Search among 14 crystals of four elements for one with a Young's modulus of 230.32 GPa, with a tolerance of 20.00 GPa. The Young's modulus of each candidate is calculated in turn, with PET-MAD-S 1.6 in UPET 0.3.1.

Previous calculations give these volumes per atom for the candidates.

```
candidate           volume per atom (Å³)
InB2Sb2As (I-4m2)                 21.974
Y3Ag3Si2Pb (P-6)                  21.466
BaSrCl2F2 (R-3m)                  25.579
ZrTi2Zn2Sn2 (Fmmm)                18.367
GaPb2SbO6 (P4/mmm)                12.571
Al6SbAsP4 (Cm)                    22.253
LiAlPtSn (F-43m)                  16.078
AlCuAgIr (P3m1)                   14.437
BaCu2AsP (I4mm)                   19.978
NaScAg2As2 (P-62m)                19.768
Zr3HfNb4N8 (P-6m2)                11.252
MgZnHgTe3 (C222_1)                32.425
Ta2W2C3N (Fmm2)                   10.843
AlIn3SbAs3 (Pmm2)                 28.565
```

Earlier results for crystals of four elements show that those with a larger volume per atom mostly have a lower Young's modulus. This guides the choice among the candidates.

Ta2W2C3N is calculated first and gives 449.05 GPa. With the value too high, Y3Ag3Si2Pb comes next for its larger volume per atom of 21.466 Å³, and it gives 114.66 GPa. A linear estimate from the last two results places the target near a volume per atom of 17.792 Å³. The closest remaining candidate is ZrTi2Zn2Sn2 (18.367 Å³), which gives 153.34 GPa. The linear estimate from the last two results is a volume per atom of about 12.199 Å³. Of the crystals left, GaPb2SbO6, at 12.571 Å³, is nearest, and it gives 233.63 GPa. Found it. This crystal meets the tolerance after four runs.